**Finding the pressure that gives Si5Ge4Sn3C4 (P3m1) a chosen change in volume per atom**

Calculations with PET-OMAD-S, run in UPET 0.3.1, can tell us at which pressure the change in volume per atom of Si5Ge4Sn3C4 (P3m1) comes to -2.425 %, within a tolerance of 0.300 %. It helps to keep in mind that the calculations cover just 2.5, 5, 7.5 and 10 GPa, and nothing beyond these settings.

Starting at 7.5 GPa, the calculation returns -6.608 %. Since the result lies below the target and one run says nothing about the trend, a second run follows at 10 GPa. The result is -8.363 %.

If the result changed in a straight line, the target would lie at about 1.5 GPa. The run at 2.5 GPa, the nearest available setting, gives -2.480 %. The value now falls within the accepted range around the target, so the search is complete after three runs.